HfTe2 (CdI2 type) and the pressure needed for a target lattice parameter c

We look for the pressure that brings the lattice parameter c of HfTe2 (CdI2 type) to 6.619 Å, within 0.007 Å, using rVV10 calculations in VASP. Each candidate setting must come from this list: 0, 0.5, 1 and 1.5 GPa.

The search opens at 0 GPa with a result of 6.767 Å.

The value so far is too high. Since pressure usually shortens the lattice parameters, the next run moves to 0.5 GPa, which gives 6.704 Å.

Fitting a straight line to the last two runs, we expect the target at about 1.17 GPa. The run at 1 GPa, the nearest setting, returns 6.658 Å.

A straight line through the last two runs reaches the target at about 1.42 GPa. The nearest available setting is 1.5 GPa, and it gives 6.620 Å.

That is within the tolerance, so the search stops here.